The task is to find, among 11 crystals of space group C2/m, a crystal whose transverse speed of sound is 2.975 km/s, with a tolerance of 0.090 km/s. Each candidate is calculated in turn using SevenNet-l3i5 in SevenNet.

Each candidate's volume per atom, known from earlier work of this kind, is given in the table that follows.

| candidate | volume per atom (Å³) |
|---|---|
| Ta8Ag2O21 | 11.669 |
| Ta2As3 | 19.103 |
| Ti2Cr2C3 | 10.480 |
| Ca2Ge3O8 | 12.113 |
| Ca4AgAuO6 | 14.274 |
| La2YAu3O6 | 18.853 |
| Co5Cu | 10.979 |
| MnFe6 | 10.800 |
| Mg2Si2GeO8 | 10.832 |
| Co5Rh | 11.429 |
| Ti4NbN5 | 9.868 |

Among crystals of space group C2/m, a larger volume per atom has mostly gone together with a lower transverse speed of sound in earlier results, and this is used to choose among the candidates.

Starting with Ta8Ag2O21, we obtain a transverse speed of sound of 2.675 km/s.

Since the value falls short of the target, the next candidate should have a smaller volume per atom. This is MnFe6, at 10.800 Å³, which yields 3.338 km/s.

The last two results, taken on a straight line, point to a volume per atom of about 11.276 Å³. We therefore take Co5Rh, whose volume per atom of 11.429 Å³ is nearest, and obtain 2.925 km/s.

This is the crystal that was sought, so the search stops after three runs.